Aim: find the biaxial strain in the (0001) plane at which Co2Cu (P-3m1) has a volume per atom of 11.482 Å³, within 0.030 Å³, using MACE-MPA-0 in MACE. We can run at -2, -1, 0, +1 and +2 % only.

A first run at 0 % yields 11.296 Å³. Stretching a crystal usually gives it more volume. With the current value too low, the next setting is +2 %, which yields 11.637 Å³. The linear estimate from the last two runs is about +1.1 %, so the next run is at +1 %, the nearest setting: 11.465 Å³. This meets the target of 11.482 Å³ within tolerance, and no further runs are needed.